I ask at which share of Sn replaced by Si the lattice parameter a of ZnSnP2 (I-42d) reaches 7.61 Å, within 0.02 Å, and answer this with PBEsol calculations in VASP. Only the settings 0, 25, 50, 75 and 100 % could be computed, so the answer has to be chosen from among them.

At 100 %, the first calculation yields 7.58 Å. My first result, obtained at one limit of the settings, was below the target. With only one direction left to explore, I ran 50 % next and obtained 7.76 Å.

The runs at 50 % and 100 % enclose the target. A run at 75 % in between yields 7.67 Å. I could not find a setting that reaches 7.61 Å within the tolerance. The neighbouring settings 75 % and 100 % bracket the target, yet both miss it. I report 100 % as the closest, at 7.58 Å, and a straight line between the two results crosses the target at roughly 92 %.